Question: which of 13 films that contain oxygen has an electron affinity of 2.19 eV, within 0.20 eV? Electron affinity was calculated one candidate at a time with TPSS in VASP 6.6.1. The input structures are PBEsol-relaxed. The band gap of each candidate is known from earlier calculations:

```
candidate	crystal structure	film	band gap (eV)
InGaZnO4(11-20)	R3m	6.6 Å	1.8
BaSnPbO4(001)	–	13 Å, Pb at the surface	2.4
ZrHfO4(110)	I4_1/a	3.6 Å	3.8
Ba2SnO4(001)	–	13 Å, Ba at the surface	2.6
Mg2ZnO3(10-10)	P-3m1	10.4 Å	0.2
MgO(110)	–	12 Å, Mg at the surface	2.3
TaInO4(001)	P2/c	10.3 Å	3.0
AlGaO3(11-20)	R3m	7.7 Å	2.3
Na3AgO2(111)	–	13 Å, Ag at the surface	0.3
Y2HfGeO7(010)	Cm	9.3 Å	4.0
SnSiO4(100)	Pmn2_1	7.4 Å	0.8
Ti2SO3(001)	–	9 Å, S at the surface	2.1
GeSnO4(100)	Cmmm	12.9 Å	0.9
```

The choice is guided by earlier results for films that contain oxygen, where a larger band gap mostly came with a smaller electron affinity.

I started with Na3AgO2(111). Result: 3.96 eV. That is above target. Next is InGaZnO4(11-20), with a larger band gap of 1.8 eV. Result: 4.54 eV. Contrary to the rule of thumb, InGaZnO4(11-20) lands further from the target, so more than band gap matters. Since the value is too high, a larger band gap is needed. ZrHfO4(110), with 3.8 eV, gives 2.25 eV. That is close enough to 2.19 eV to be within the tolerance, so this crystal is the one sought.